For SiO2 (rutile), the band gap depends on the strain along [001] under uniaxial stress. We look for the setting that gives 5.36 eV, within 0.01 eV, using LDA in SIESTA. Not every setting can be computed. The runs are limited to 0, +0.75, +1.5 and +2.25 %.

We start at 0 %. The result is 5.66 eV. The first setting tried was the outermost one available. The value it produced was too high. Only one direction is left open. The next run uses +1.5 % and returns 5.46 eV. Drawing a straight line through the last two results, we expect the target near +2.25 %. We run at +2.25 %, the closest setting available, and obtain 5.36 eV. The result lies within the tolerance, so no further runs are needed.